For Rh (fcc), the lattice parameter a depends on the pressure. We look for the setting that gives 3.750 Å, within 0.002 Å, using PET-OMAD-S in UPET. Only a fixed set of settings can be run: 0, 2, 4, 6 and 8 GPa.

We start at 0 GPa. The result is 3.778 Å. Here the result is too high. Since pressure usually shortens the lattice parameters, we can tell where to look rather than guess. The next run uses 2 GPa, and it yields 3.767 Å. Drawing a straight line through the last two results, we expect the target near 5.1 GPa. We run at 6 GPa, the closest setting available, and obtain 3.750 Å. We are now within the tolerance, and the search is complete.